The task is to find a crystal with a density of 3.598 g/cm³ among 13 crystals of space group P6_3/mmc that contain phosphorus. A result within 0.200 g/cm³ counts. We run PBEsol in VASP 6.6.1, one candidate at a time.

We already know the mean atomic mass for every candidate. Here it is:

<table>
<tr><th>candidate</th><th>mean atomic mass (u)</th></tr>
<tr><td>Li3P</td><td>13</td></tr>
<tr><td>ZrP</td><td>61</td></tr>
<tr><td>YP</td><td>60</td></tr>
<tr><td>BaHgP</td><td>123</td></tr>
<tr><td>BaAgP</td><td>92</td></tr>
<tr><td>Ni3Mo2P</td><td>66</td></tr>
<tr><td>BaLiP</td><td>58</td></tr>
<tr><td>MgCuP</td><td>40</td></tr>
<tr><td>BaAuP</td><td>122</td></tr>
<tr><td>Nb2PN</td><td>58</td></tr>
<tr><td>Pb3BPO3</td><td>89</td></tr>
<tr><td>K5AuP2</td><td>57</td></tr>
<tr><td>CaIn2P2</td><td>66</td></tr>
</table>

We can use a trend seen in crystals of space group P6_3/mmc that contain phosphorus. Those with a higher mean atomic mass mostly have a higher density.

We start with BaAgP. The result is 6.109 g/cm³. Above the target, so the next candidate should have a lower mean atomic mass. YP, at 60 u, gives 3.681 g/cm³. Target met. The result for YP is 3.681 g/cm³. The search took two runs in all.